Here, 14 crystals that contain tantalum are candidates, and the task is to find one whose band gap is 4.1 eV, within 0.1 eV. Band gap is calculated for each in turn with GLLB-SC in GPAW 26.7.0. Before these calculations, all structures were relaxed with PBEsol. Below, the known mean atomic mass is given for each candidate.

| candidate | structure | mean atomic mass (u) |
|---|---|---|
| TaNbSb2O10 | Pm | 48 |
| K2TaNbO6 | Pm | 45 |
| TaNbO5 | Pm | 51 |
| RbLiTa2O6 | R32 | 55 |
| Ta2ZnO6 | C2 | 58 |
| TaCu3S4 | P-43m | 62 |
| ScTaO4 | P2/c | 48 |
| TaCu3Se4 | P-43m | 86 |
| TaAlO4 | P-4m2 | 45 |
| TaAlO4 | P2/c | 45 |
| TaAgO3 | R-3c | 67 |
| TaNbO5 | I4mm | 51 |
| TaFeSb | half-Heusler | 120 |
| Ta2O5 | Cmmm | 63 |

Earlier results for crystals that contain tantalum show that those with a higher mean atomic mass mostly have a smaller band gap, and this guides the choice.

The first candidate is TaAlO4 (P2/c), with a band gap of 6.3 eV. Since the result is too high, TaAgO3 is chosen for its higher mean atomic mass (67 u). It gives 4.1 eV. This is within the tolerance of the target, so this crystal is the one sought.